The search concerns SiGe (Pmma): which biaxial strain in the (100) plane gives a maximum zone-centre phonon frequency without LO shift of 482.1 cm⁻¹, within 1.0 cm⁻¹? It is carried out with PBEsol in GPAW. Calculations are possible at -1.2, 0, +1.2 and +2.4 % and at no other setting.

First, 0 % is tried, giving 479.4 cm⁻¹.
The result falls short of the target. To learn the direction, a second run is made at +1.2 %. It gives 472.5 cm⁻¹.
The step went the wrong way, so -1.2 %, on the other side, is tried next. It gives 486.1 cm⁻¹.
No available setting satisfies the tolerance. -1.2 % and 0 % are neighbours whose results enclose 482.1 cm⁻¹, but neither is close enough. 0 % is the closest, with 479.4 cm⁻¹. Linear interpolation between them gives about -0.5 %.